The task is to find the biaxial strain in the (010) plane at which In4SeS5 (C2) has a density of 4.917 g/cm³. A deviation of 0.006 g/cm³ is allowed. Each run is a calculation with PBE, done in GPAW 26.7.0. Calculations are available only at 0, +0.8, +1.6 and +2.4 %.

The first setting is 0 %. The value there is 4.955 g/cm³.

We have a value that is too high. It is known that stretching a crystal usually lowers its density. This points to +0.8 % as the next setting. That run gives 4.916 g/cm³. The target of 4.917 g/cm³ is reached within the tolerance. The search ends after two runs.